Our target is a lattice parameter a of 3.20 Å for AlGaCO (R3m), within 0.01 Å. We vary the pressure and calculate each setting with PBEsol in the unnamed plane-wave code. At present the workflow accepts just the settings 0, 5, 10 and 20 GPa.

We start at 0 GPa and get 3.24 Å. The result so far is too high. Since pressure usually shortens the lattice parameters, the search moves to 5 GPa, which gives 3.22 Å.

A straight line through the last two runs reaches the target at about 10.0 GPa. The nearest available setting is 10 GPa, and it gives 3.20 Å. The value is close enough to 3.20 Å, so no further runs follow.

For reference, the table below gives each run described so far, in the order of execution.

| pressure (GPa) | a (Å) |
|---|---|
| 0 | 3.24 |
| 5 | 3.22 |
| 10 | 3.20 |